This section finds the biaxial strain in the (001) plane that gives TiWSi4 (Amm2) a mean nearest-neighbour distance of 2.5404 Å. The tolerance is 0.0030 Å. TPSS calculations in VASP are used. The choice of setting is limited to -3.6, -2.4, -1.2 and 0 %.

The first run, at 0 %, gives 2.5594 Å.

The current result is too high. It is known that stretching a crystal usually moves its atoms apart. This points to −2.4 %, which gives 2.5163 Å.

A linear estimate from the last two runs puts the target near −1.1 %. We run at −1.2 %, the closest setting, and get 2.5392 Å.

The target is met within the tolerance, and the search is complete.

The table below lists all runs in the order they were made.

| strain (%) | mean nearest-neighbour distance (Å) |
|---|---|
| 0 | 2.5594 |
| −2.4 | 2.5163 |
| −1.2 | 2.5392 |